Our target is an effective hole mass of 1.16 mₑ for HBr (Cmc2_1), within 0.01 mₑ, and the setting to vary is the biaxial strain in the (001) plane. Each run is an r2SCAN calculation in Quantum ESPRESSO 7.5. The structures used here come from an earlier relaxation with r2SCAN+D3(BJ), a different method from the one used for the values. Any answer has to come from a short list, since runs are available at -2.4, -1.2, 0, +1.2 and +2.4 % and nowhere in between.

We begin at 0 %, which yields 1.20 mₑ.

That is too high, and a single run does not show which way to go, so a second is made at -2.4 %. It gives 1.11 mₑ.

If the last two results are joined by a straight line, the target lies at about -1.1 %. The nearest setting available, -1.2 %, gives 1.16 mₑ.

That is within the tolerance, so the search stops here.

The table that follows brings together every run mentioned so far, in the order in which it was made.

```
strain (%)  hole mass (mₑ)
0                     1.20
-2.4                  1.11
-1.2                  1.16
```